### Finding the biaxial strain in the (001) plane that gives In2CdO4 (spinel) a chosen volume per atom

Which biaxial strain in the (001) plane gives In2CdO4 (spinel) a volume per atom of 14.643 Å³, within 0.010 Å³? We answer this with SevenNet-l3i5 calculations in SevenNet. The answer has to come from a fixed set of settings, because runs are possible only at 0, +0.8, +1.6 and +2.4 %.

We start with +0.8 % and obtain 14.562 Å³. The value so far is too low. Since stretching a crystal usually gives it more volume, we move to +2.4 %, which gives 14.712 Å³. A linear estimate from the last two runs points to about +1.66 %. We run at +1.6 %, the closest setting we have, and get 14.639 Å³. This hits the target. The answer is +1.6 %, with 14.639 Å³.